For Te2C (Pa-3), the pressure is sought at which its band gap comes to 0.40 eV, within 0.05 eV, by means of r2SCAN+D3(BJ) calculations performed with VASP. Calculations are available only at 0, 1.5, 3 and 6 GPa, so the answer can be given only in terms of these settings.

Starting at 0 GPa, the first run returns 1.45 eV.

The opening run used a setting at the limit of the range, and its value turned out to be too high. This left only one side of the range open, so the search moved on to 3 GPa, where the value was 0.80 eV.

From a straight line through the last two results, the target should be reached at about 4.8 GPa, and the run at the nearest available setting, 6 GPa, yields 0.37 eV.

The result is thus within the tolerance, which concludes the search after three runs.

For reference, the table that follows lists every run discussed so far, arranged in the sequence in which it was performed.

| pressure (GPa) | band gap (eV) |
|---|---|
| 0 | 1.45 |
| 3 | 0.80 |
| 6 | 0.37 |